## Search among films with (11-20) faces for a given ionisation energy

The question is which of 11 films with (11-20) faces reaches an ionisation energy of 6.39 eV, within 0.10 eV. Each candidate is calculated in turn, with PBE0@PBE in GPAW. The crystal structures were relaxed beforehand with r2SCAN, a different method.

The candidates and their band gap, as known from earlier calculations, are as follows.

```json
[
  {"candidate": "Zn2CdSe3(11-20)", "crystal structure": "P3m1", "film": "4.1 Å", "band gap (eV)": 3.863},
  {"candidate": "ZnCdTe2(11-20)", "crystal structure": "P3m1", "film": "6.6 Å", "band gap (eV)": 3.373},
  {"candidate": "CdTe(11-20)", "crystal structure": "wurtzite", "film": "11.5 Å", "band gap (eV)": 2.806},
  {"candidate": "In2AsP(11-20)", "crystal structure": "P3m1", "film": "8.4 Å", "band gap (eV)": 2.474},
  {"candidate": "NaInSe2(11-20)", "crystal structure": "R-3m", "film": "6.0 Å", "band gap (eV)": 2.539},
  {"candidate": "Cs2PtC2(11-20)", "crystal structure": "P-3m1", "film": "11.5 Å", "band gap (eV)": 2.266},
  {"candidate": "InAlSb2(11-20)", "crystal structure": "P3m1", "film": "4.5 Å", "band gap (eV)": 2.729},
  {"candidate": "MgZnSe2(11-20)", "crystal structure": "P3m1", "film": "6.2 Å", "band gap (eV)": 4.178},
  {"candidate": "RbBrO3(11-20)", "crystal structure": "R3m", "film": "6.1 Å", "band gap (eV)": 6.846},
  {"candidate": "CaGaGeH(11-20)", "crystal structure": "P3m1", "film": "10.4 Å", "band gap (eV)": 1.528},
  {"candidate": "HfSiC2(11-20)", "crystal structure": "R3m", "film": "9.9 Å", "band gap (eV)": 2.192}
]
```

Earlier data on films with (11-20) faces: band gap and ionisation energy mostly rise together. So a larger band gap points to a higher ionisation energy. This guides the selection.

In2AsP(11-20) is calculated first. The ionisation energy is 5.93 eV. The result is too low. Next is a crystal with a larger band gap: CdTe(11-20), with 2.806 eV. It gives 6.18 eV. A straight line through the last two results puts the target at a band gap of about 3.085 eV. Closest among those left is ZnCdTe2(11-20) (3.373 eV), which gives 6.32 eV. It matches 6.39 eV within the tolerance. The search ends with this crystal.